We want to know at which share of Ga replaced by Al the formation energy of Ga5P4N (Imm2) reaches -0.77 eV/atom, within 0.02 eV/atom. We answer this with PET-MAD-S 1.6 calculations in UPET 0.3.1. Runs are available at 0, 20, 60, 80 and 100 % and at no other settings.

At 0 %, the starting point, the calculation yields -0.44 eV/atom. With the first run at a limit of the range and its value too high, the remaining choices all lie on one side. The run at 20 % yields -0.52 eV/atom. The linear estimate from the last two runs is about 82 %. The nearest setting we can use is 80 %, and it gives -0.68 eV/atom. The change was in the right direction but too small. Going further, to 100 %, gives -0.77 eV/atom. The result is close enough to the target of -0.77 eV/atom, and no further runs are needed.

The table below lists every run described above, in the order in which it was made.

| share replaced (%) | formation energy (eV/atom) |
|---|---|
| 0 | -0.44 |
| 20 | -0.52 |
| 80 | -0.68 |
| 100 | -0.77 |